We searched among 13 crystals that contain indium for one with a minimum direct gap of 2.8 eV, within 0.1 eV, calculating the minimum direct gap of one candidate at a time with GAM in VASP 6.6.1. The known mean atomic mass of each candidate is given below.

| candidate | mean atomic mass (u) |
|---|---|
| In2CuAgS4 (I-4) | 66.2 |
| Sc2Al3InN6 (P-3m1) | 30.8 |
| Na2InH4BrO4 (P4/nmm) | 25.7 |
| AlIn4P5 (I-4m2) | 64.1 |
| LiIn2AgS4 (I-4) | 59.1 |
| Na2InH4IO4 (P4/nmm) | 29.6 |
| GaIn6P7 (R3) | 69.7 |
| InGaZnO4 (R3m) | 44.8 |
| Na2InH4ClO4 (P4/nmm) | 22.0 |
| Y3Sc2InN6 (P-3m1) | 46.3 |
| In2Ge2O7 (C2/m) | 44.3 |
| Sc2Ga3InN6 (P-3m1) | 41.5 |
| Na2InH4O4F (P4/nmm) | 20.7 |

The choice was guided by earlier results for crystals that contain indium: among them, a higher mean atomic mass mostly came with a smaller minimum direct gap.

Starting with AlIn4P5, we found a minimum direct gap of 1.4 eV. The last value fell short of the target, so Sc2Ga3InN6, with its lower mean atomic mass of 41.5 u, was calculated next, giving 1.6 eV. Since the value was below the target, the search moved to a lower mean atomic mass with Na2InH4ClO4, at 22.0 u, which gave 3.4 eV. Treating the last two results as lying on a straight line suggested a mean atomic mass of about 28.5 u, so Na2InH4IO4, with 29.6 u, was calculated next, yielding 2.9 eV. The value was close enough to 2.8 eV, and the search stopped with this crystal.